**Setting the volume per atom of WSe2 (P6_3/mmc) by variation of biaxial strain in the (0001) plane**

The biaxial strain in the (0001) plane giving a volume per atom of 19.882 Å³ ± 0.100 Å³ for WSe2 (P6_3/mmc) is sought. Runs are made with GFN1-xTB in tblite. No settings other than -3, -1.5, 0, +1.5 and +3 % can be run.

Starting at 0 %, a value of 18.850 Å³ is found.

Result so far: too low. It is known that stretching a crystal usually gives it more volume. Accordingly, +3 % was run next and gave 19.819 Å³.

This meets the target of 19.882 Å³ within the tolerance. No further runs were made.